Tuning the band gap of La2ScAlO6 (I4/m) by means of the biaxial strain in the (001) plane

This workflow searches for the biaxial strain in the (001) plane that brings the band gap of La2ScAlO6 (I4/m) to 3.55 eV (tolerance 0.01 eV). Each run is a revPBE calculation in Quantum ESPRESSO. All structures were first relaxed with PBEsol and then used unchanged in the calculations. Calculations can be carried out only at -0.8, 0, +0.8 and +1.6 %, so any answer is restricted to these settings.

A first calculation at 0 % returns 3.63 eV.

The value is above the target. With only one point, the direction is not yet known, so the next run is at +1.6 %, giving 3.80 eV.

A straight line through the last two runs reaches the target at about -0.75 %. The nearest available setting is -0.8 %, which gives 3.55 eV.

This meets the target of 3.55 eV within the tolerance, which concludes the search.